Locating a chosen density within crystals that contain boron

Which of 14 crystals that contain boron has a density of 4.318 g/cm³, within 0.200 g/cm³? To answer this, I calculated the density of one candidate after another with PET-OMat-S in UPET. The mean atomic mass of each candidate is already known and is listed in the following table.

<table>
<tr><th>candidate</th><th>structure</th><th>mean atomic mass (u)</th></tr>
<tr><td>CaZrPd6B</td><td>P4mm</td><td>87</td></tr>
<tr><td>Y2GaBBi4</td><td>P3m1</td><td>137</td></tr>
<tr><td>CrFeBAs</td><td>Pmn2_1</td><td>48</td></tr>
<tr><td>NbWB4</td><td>P-6m2</td><td>53</td></tr>
<tr><td>ScGaBN3</td><td>P3m1</td><td>28</td></tr>
<tr><td>In2B3Sb3As2</td><td>Cm</td><td>78</td></tr>
<tr><td>GaB3As2N2</td><td>R3m</td><td>35</td></tr>
<tr><td>VB</td><td>rock salt</td><td>31</td></tr>
<tr><td>NiPdB2</td><td>Pmn2_1</td><td>47</td></tr>
<tr><td>In2B2SbAs2P</td><td>Pmm2</td><td>69</td></tr>
<tr><td>AlInB10As12</td><td>Cm</td><td>48</td></tr>
<tr><td>GaAgB4C4</td><td>P2/m</td><td>27</td></tr>
<tr><td>Al2GaTlBAs5</td><td>R3m</td><td>71</td></tr>
<tr><td>Al5BP6</td><td>Cm</td><td>28</td></tr>
</table>

Earlier results for crystals that contain boron show that those with a higher mean atomic mass mostly have a higher density. I used this to guide the choice of the next candidate.

The first candidate is NiPdB2, whose density comes out as 8.276 g/cm³. The value is above the target. Moving to a lower mean atomic mass, I calculated GaAgB4C4, whose mean atomic mass is 27 u, and found 4.230 g/cm³. That is within the tolerance of the target, and I stopped the search at this crystal.